We want the strain along [100] under uniaxial stress at which CsReN2F2 (C2/c) has a uniaxial stress of 0.87 GPa, to within 0.10 GPa, and we find it with PBEsol calculations in VASP. Runs are possible at -2, -1, +1 and +2 %, and at no other settings.

A first calculation at +1 % yields 0.40 GPa. Physics gives a clear hint here, since more stretching needs more tensile stress. As the value so far is too low, the next step is +2 %, which yields 0.81 GPa. This meets the target of 0.87 GPa within the tolerance, so no further runs are needed. In all, the search took two runs.